We seek the pressure at which SrIBr (P4/nmm) has a lattice parameter c of 7.755 Å, to within 0.007 Å. The answer comes from PET-OMat-S calculations run in UPET 0.3.1. No settings other than 0, 0.5, 1 and 1.5 GPa can be run.

Starting at 1.5 GPa, the calculation returns 7.608 Å. The value so far is too low. It is known that pressure usually shortens the lattice parameters. The next run therefore uses 1 GPa, which gives 7.652 Å. Fitting a straight line through the last two runs suggests about -0.17 GPa. At 0 GPa, the nearest available setting, the value is 7.753 Å. With this value the target is reached within the tolerance. The search is complete.